Searching among crystals that contain strontium for a target band gap

The task is to find, among 14 crystals that contain strontium, a crystal with a band gap of 1.042 eV, within 0.200 eV. Candidates are calculated one after another with HSE06@PBE in GPAW. Before the present calculations, all structures were relaxed with PBE+D3(BJ).

The candidates and their known mean atomic mass are as follows.

| candidate | structure | mean atomic mass (u) |
|---|---|---|
| SrCaF4 | P4/nmm | 33.95 |
| SrH4O3 | Pmc2_1 | 17.46 |
| SrPbI2Br2 | C2/m | 118.07 |
| SrHBr | P4/nmm | 56.18 |
| SrZrI2O2 | P4mm | 77.44 |
| SrPbAsBr | Pmm2 | 112.41 |
| SrHgPBr | Pmm2 | 99.77 |
| SrBiS2F | P4/nmm | 75.94 |
| SrHI | P4/nmm | 71.84 |
| SrPbAsI | Pmm2 | 124.16 |
| Na4SrS2F2 | P4/mmm | 31.30 |
| SrPbF4 | P4/nmm | 61.80 |
| Na4SrSe2F2 | P4/mmm | 41.72 |
| SrPbPI | Pmm2 | 113.17 |

Since earlier results for crystals that contain strontium show that a higher mean atomic mass mostly comes with a smaller band gap, the candidates are chosen with this in mind.

The search opens with SrPbAsBr. Its band gap is 0.772 eV. The result falls short of the target. The next candidate therefore has a lower mean atomic mass: SrHgPBr (99.77 u), which gives 0.937 eV. With this value the target of 1.042 eV is met within the tolerance, and this crystal is taken as the one sought.